## Tuning the mean nearest-neighbour distance of HfSe2 (CdI2 type) by share of Se replaced by Te

The study seeks the share of Se replaced by Te at which HfSe2 (CdI2 type) has a mean nearest-neighbour distance of 2.70 Å, within 0.01 Å. We run PBE+D3(BJ) in VASP to find it. Runs are available at 0, 25, 50, 75 and 100 % and at no other setting.

Our first run uses 0 % and returns 2.67 Å. Because the first run sits at an extreme setting and falls short of the target, every remaining candidate lies on one side of it. The next run uses 50 % and yields 2.73 Å. The last two runs define a straight line that hits the target at about 25 %. We calculate at the nearest available setting, 25 %, which gives 2.70 Å. The value is close enough to the target, so the search concludes after three runs.